**Matching a target effective hole mass within a set of crystals that contain antimony**

Which of 11 crystals that contain antimony has an effective hole mass of 3.679 mₑ, within 0.050 mₑ? We calculate the effective hole mass with PBE+D3(BJ) in GPAW, one candidate at a time. All calculations start from structures relaxed beforehand with PBEsol.

The table below lists the band gap for each candidate, taken from earlier calculations.

```
candidate,structure,band gap (eV)
Zn3Sb2S2Cl8,C2/m,2.568
Al2In2SbAsP2,Pm,0.417
Al6SbAs2P3,C2,0.967
Sb2SeSI2,Pmn2_1,1.228
Al2SbAs,Pmn2_1,0.865
LaAlGaSb3,P3m1,0.350
Al4BiSb3,Pmm2,0.972
SrSb2O6,P-31m,3.034
Al3GaBiSb3,Pmm2,0.488
Al2Ga2InSb5,C2,0.594
AlSb,zinc blende,1.267
```

We pick candidates with one trend in mind. In earlier results for crystals that contain antimony, a larger band gap mostly came with a larger effective hole mass. Our first run is for AlSb, which gives 0.179 mₑ. Too low. Next is SrSb2O6, whose band gap is larger, at 3.034 eV. Its result is 3.668 mₑ. This lies within the tolerance of the target, so we have found our crystal.